We are looking for a crystal among 12 crystals of space group P3m1 that contain sulfur whose volume per atom is 20.803 Å³ to within 0.400 Å³. The volume per atom is calculated for one candidate after another, using PBE in VASP. We do not need to calculate the mean atomic mass, because it is already known for all candidates, and the table lists it.

```
candidate	mean atomic mass (u)
Cd6Se5S	92
Hg4TeSeS2	134
Li4S3O	17
K2Sn2CS	60
K2Ge2CS	45
Zn2BeHgS4	59
MgCdSeS	62
MgZn2SeS2	50
K2Pb2CS	89
Mg2Zn3Hg3S8	69
Mg6SeS5	32
Zn5SnSe3S3	65
```

A useful guide here comes from earlier results for crystals of space group P3m1 that contain sulfur. In these, a higher mean atomic mass is mostly found together with a larger volume per atom, and we chose candidates accordingly.

1. We start with Cd6Se5S. Its volume per atom is 29.200 Å³.
2. This is too high, so we next take a crystal with a lower mean atomic mass: Mg6SeS5, whose mean atomic mass is 32 u. It gives 23.658 Å³.
3. Since we are above the target, we look for a lower mean atomic mass. For Li4S3O it is 17 u, and the result is 14.573 Å³.

At this point the search comes to an end. The rule and the results so far call for a mean atomic mass between 17 u and 32 u, but every candidate still untried lies outside that range. The closest value obtained was 23.658 Å³, for Mg6SeS5.